**Matching a wanted substitution energy among point defects in crystals that contain carbon**

The question is which of 10 point defects in crystals that contain carbon has a substitution energy of 4.2 eV, within 0.2 eV. The substitution energy is calculated with PBEsol in the unnamed code, for one candidate at a time.

The table below lists the change in volume per atom of each candidate. These values come from earlier calculations.

| candidate | crystal structure | defect | change in volume (%) |
|---|---|---|---|
| TaC | rock salt | Ge-doped, cell of 54 atoms | 2.08 |
| Ti3CN2 | Immm | Nb-doped, cell of 30 atoms | 0.97 |
| NbC | rock salt | Bi-doped, cell of 32 atoms | 2.87 |
| Mn3SnC | Pm-3m | B-doped, cell of 35 atoms | 0.80 |
| Si2Ge2SnC | Cm | Ga-doped, cell of 36 atoms | -1.55 |
| Ti3SiC2 | P6_3/mmc | As-doped, cell of 48 atoms | 0.14 |
| Nb2W2CN3 | Pm | Mo-doped, cell of 24 atoms | -0.08 |
| Zr3HfC4 | Cmmm | Ti-doped, −2.4% biaxial strain in the (110) plane, cell of 32 atoms | -0.53 |
| Si5Ge3C2 | Cm | Sb-doped, cell of 30 atoms | 1.61 |
| TiW2CN2 | P-6m2 | Mo-doped, cell of 24 atoms | -0.12 |

Earlier work on point defects in crystals that contain carbon gives a rule. A larger change in volume per atom mostly means a higher substitution energy. The search follows this rule.

The search starts with Nb-doped Ti3CN2. It gives 1.2 eV. Since this is too low, Ge-doped TaC is chosen next. Its change in volume per atom, 2.08 %, is larger. It gives 4.1 eV. This meets the target of 4.2 eV: Ge-doped TaC gives 4.1 eV. The search needed two runs.